At which biaxial strain in the (001) plane does the volume per atom of HfTiO4 (I-4m2) reach 12.65 Å³ within 0.01 Å³? Determined by calculations with PET-MAD-S 1.6 in UPET 0.3.1. The available settings are limited to -0.75, 0, +0.75 and +1.5 %.

The first run, at +0.75 %, gives 12.77 Å³. The result is too high, and stretching a crystal usually gives it more volume. The search therefore continues with -0.75 %, giving 12.65 Å³. That matches 12.65 Å³ within tolerance, and the search stops here, after two runs.